For 10 films with (001) faces that contain sulfur, the question is which one has a surface energy of 0.5 J/m² within 0.1 J/m². Runs use PBE with the unnamed code, one crystal at a time.

Earlier calculations give the mean nearest-neighbour distance of each candidate, listed below.

```
candidate	crystal structure	film	mean nearest-neighbour distance (Å)
YbS(001)	rock salt	17.0 Å	2.7608
TaTeS(001)	F-43m	5.3 Å	2.5402
SrLiSbS3(001)	P2_1/c	12.1 Å	2.5353
CoMo2S4(001)	C2/m	5.4 Å	2.2346
GaMo4S8(001)	F-43m	4.9 Å	2.3254
RuS2(001)	Pnnm	14.4 Å	2.2588
NbPS(001)	Immm	12.0 Å	2.4655
S(001)	Cmmm	7.7 Å	2.3643
PbS(001)	rock salt	15.1 Å	2.8596
Pb3Se2S(001)	Immm	13.0 Å	2.8676
```

The candidates are films with (001) faces that contain sulfur. Earlier results for films with (001) faces that contain sulfur indicate that a larger mean nearest-neighbour distance mostly comes with a lower surface energy, and this guides which candidate is tried.

First candidate: Pb3Se2S(001), giving 0.3 J/m².

The result falls short of the target. Next is PbS(001), whose mean nearest-neighbour distance is smaller at 2.8596 Å, and it gives 0.2 J/m².

The result for PbS(001) moved away from the target, against the rule of thumb, so the mean nearest-neighbour distance is not all that counts. The search continues. The next candidate, YbS(001), has a smaller mean nearest-neighbour distance of 2.7608 Å and gives 0.5 J/m².

This crystal is the one that was looked for. No further candidates are checked.